**Setting the strain along [100] under uniaxial stress to get the target volume per atom for CaSO4 (Cmcm)**

To see where the volume per atom of CaSO4 (Cmcm) comes to 13.265 Å³ within 0.020 Å³, I varied the strain along [100] under uniaxial stress and calculated each case with MACE-MPA-0 in MACE. Runs are possible only at -1.6, -0.8, 0, +0.8 and +1.6 %.

My first run, at 0 %, gave 13.187 Å³. The last result was too low, and since stretching a crystal usually gives it more volume, +0.8 % was the sensible next setting. That run gave 13.263 Å³. With 13.263 Å³ at +0.8 %, the target of 13.265 Å³ is met. Altogether that was two runs.